**Mean nearest-neighbour distance of Be (hcp) as a function of pressure**

At which pressure does the mean nearest-neighbour distance of Be (hcp) reach 2.1843 Å, within 0.0020 Å? We answer this with calculations using PET-OMAD-S in UPET. Only the following settings can be used in a run: 0, 1.5, 3, 4.5 and 6 GPa.

Run 1 is at 0 GPa and gives 2.2018 Å.

The next run uses 3 GPa and gives 2.1850 Å. This choice follows from two facts: the value so far is too high, and pressure usually brings the atoms closer together. This lies within the tolerance around the target, and the search is complete after two runs.